## Target Fermi velocity of MnInPd2 (Heusler): scan over biaxial strain in the (001) plane

We searched for the biaxial strain in the (001) plane that brought the Fermi velocity of MnInPd2 (Heusler) to 8.453 ×10⁵ m/s, within 0.050 ×10⁵ m/s, using r2SCAN calculations in the unnamed plane-wave code. Only the settings 0, +1, +2 and +3 % were accessible to the calculations.

The first run, at 0 %, gave 8.612 ×10⁵ m/s. The first result, obtained at the end of the available range, was too high. Only one direction was left to search, and +2 % was tried next. It gave 8.080 ×10⁵ m/s. From the last two runs, a linear estimate placed the target near +0.6 %. We used the closest available setting, +1 %, and obtained 8.479 ×10⁵ m/s. With this result inside the tolerance, the search was complete after three runs.